The density of Si2Ge2C (R3m) is to reach 4.248 g/cm³ within 0.009 g/cm³. The biaxial strain in the (0001) plane needed is found by calculations with PBEsol in VASP. Of all settings, only -3, -2, -1 and 0 % can be used for runs.

The first run, at 0 %, gives 4.186 g/cm³. It is known that stretching a crystal usually lowers its density. With the value too low, this favours -2 %, which gives 4.311 g/cm³. A straight line through the last two results points to about -1.0 %. The nearest setting, -1 %, gives 4.251 g/cm³. That matches 4.248 g/cm³ within tolerance, and the search stops here, after three runs.